Which of 10 films with (110) faces that contain ruthenium has a work function of 4.45 eV, within 0.02 eV? We calculate the work function one candidate at a time with PBE in CP2K.

We start from the mean nearest-neighbour distance of the candidates, as found in earlier calculations.

| candidate | crystal structure | film | mean nearest-neighbour distance (Å) |
|---|---|---|---|
| AlRu(110) | CsCl type | 8.4 Å | 2.592 |
| NiPtRu2(110) | P4mm | 3.8 Å | 2.482 |
| Hf2NiRu(110) | Heusler | 9.1 Å | 2.679 |
| TiRu2W(110) | P4/mmm | 10.4 Å | 2.610 |
| Ru(110) | fcc | 8.0 Å | 2.575 |
| NbRuO2(110) | – | 8 Å, Ru at the surface | 2.025 |
| CoNi2RuSi4(110) | – | 8 Å, Co at the surface | 2.401 |
| VNi2RuSi4(110) | – | 8 Å, V at the surface | 2.434 |
| Ni2IrRuSi4(110) | – | 8 Å, Ir at the surface | 2.460 |
| NiRuSi2(110) | – | 8 Å, Ru at the surface | 2.439 |

We are guided by a trend from earlier results for films with (110) faces that contain ruthenium: a larger mean nearest-neighbour distance mostly comes with a smaller work function.

We start with CoNi2RuSi4(110), which gives 4.84 eV. The result is above the target. Next is TiRu2W(110), with a larger mean nearest-neighbour distance of 2.610 Å, giving 4.56 eV. The value is above the target. The next candidate should have a larger mean nearest-neighbour distance. Hf2NiRu(110) has 2.679 Å, and it gives 4.08 eV. The search ends without a hit. Going by the results so far and the rule we followed, the mean nearest-neighbour distance of the wanted crystal should lie between 2.610 Å and 2.679 Å. None of the untried candidates meets this. For reference, the nearest result was 4.56 eV, for TiRu2W(110).